### Selecting a crystal from the crystals that contain nickel by its basal-plane product of resistivity and mean free path

We sought which of 11 crystals that contain nickel has a basal-plane product of resistivity and mean free path of 8.016 ×10⁻¹⁶ Ω m², within 0.300 ×10⁻¹⁶ Ω m², calculating the basal-plane product of resistivity and mean free path one candidate at a time with PBEsol in VASP 6.6.1.

Table entries below give the volume per atom of each candidate as known from earlier calculations.

| candidate | structure | volume per atom (Å³) |
|---|---|---|
| NiPtGe3 | P3m1 | 16.1 |
| ZnNiCu2 | P4/mmm | 11.4 |
| InNi3Sn2 | P6/mmm | 16.8 |
| Al2CoNi | R3m | 12.5 |
| FeCo2Ni | I4/mmm | 10.6 |
| NbAl3Ni2 | P4/mmm | 13.2 |
| AlNiCu | I4mm | 11.7 |
| FeNiPt2 | P-6m2 | 13.3 |
| NiCu | WC type | 10.8 |
| In2Ni2Au | P3m1 | 16.6 |
| Al3Ni2 | P-3m1 | 13.5 |

Since earlier results for crystals that contain nickel show that a larger volume per atom mostly goes with a larger basal-plane product of resistivity and mean free path, the candidates are chosen with this in mind.

The search starts with FeCo2Ni, which yields a basal-plane product of resistivity and mean free path of 6.461 ×10⁻¹⁶ Ω m². Since the result falls short of the target, we moved to a larger volume per atom and calculated NiCu (10.8 Å³), obtaining 5.731 ×10⁻¹⁶ Ω m². This result for NiCu goes against the rule of thumb, moving away from the target, and so the volume per atom cannot be all that matters. As the result is too low, AlNiCu was taken next because of its larger volume per atom, 11.7 Å³, and it gives 7.181 ×10⁻¹⁶ Ω m². On a linear estimate from the two most recent results, the target corresponds to a volume per atom near 12.2 Å³. The closest remaining candidate is Al2CoNi, at 12.5 Å³. Its result is 8.123 ×10⁻¹⁶ Ω m². The search therefore ends with this crystal, which is the one that was sought.